This report covers a search for the thickness of a hydrogen-capped film with (110) faces that gives SiGe (zinc blende) a band gap of 1.27 eV within 0.04 eV, based on PBE calculations in CP2K. Runs can only be made at the following settings: 5.9, 9.8, 13.8 and 17.7 Å.

A first run at 13.8 Å gives a value of 1.09 eV. This is too low, and the direction is not yet known. A second run at 5.9 Å gives 1.67 eV. Runs at 5.9 Å and 13.8 Å lie on either side of the target. At 9.8 Å, in between, the value is 1.24 eV. This is within tolerance of the target, and the search ends.